The question is at which thickness of a film with (11-20) faces the mean nearest-neighbour distance of NiCu (R-3m) reaches 2.4739 Å, within 0.0005 Å. We answer it with EAM calculations in LAMMPS 22 Jul 2025. For this question, the choice is limited to 3.7, 4.9, 6.2 and 7.4 Å, since those are the only settings at which runs are possible.

The first run, at 6.2 Å, gives 2.4821 Å.

The value is above the target. With only one point we cannot tell the direction, so we try 4.9 Å, which gives 2.4742 Å. That meets the target within the tolerance, which ends the search after two runs.